# Lattice parameter c of Sr2Al5Ga3 (P2) versus pressure: search for a target value

The lattice parameter c of Sr2Al5Ga3 (P2) should reach 6.3165 Å, within 0.0060 Å. The pressure needed for this is found by PET-OMat-S calculations in UPET. Calculations are available only at 0, 1, 2, 3 and 4 GPa.

We start at 0 GPa and obtain 6.3498 Å.

The current value is too high, and pressure usually shortens the lattice parameters. The search therefore moves to 1 GPa, which yields 6.3171 Å.

The result meets the target of 6.3165 Å within tolerance, so the search stops here, after two runs.